### TiWC (P3m1): solving for the pressure at a given lattice parameter a

The task is to find the pressure that puts the lattice parameter a of TiWC (P3m1) at 2.989 Å, with a tolerance of 0.002 Å. We calculate with PBE, using GPAW 26.7.0. The available settings are 0, 2.5, 5 and 10 GPa. There are no runs at any other setting.

First run, at 0 GPa: 3.009 Å. Current value: too high. The physics says that pressure usually shortens the lattice parameters, so the next setting is 2.5 GPa, and it yields 2.999 Å. Draw a straight line through the last two points: it hits the target near 5.0 GPa. We take 5 GPa, the closest setting, and get 2.989 Å. That meets the target of 2.989 Å within the tolerance, which ends the search.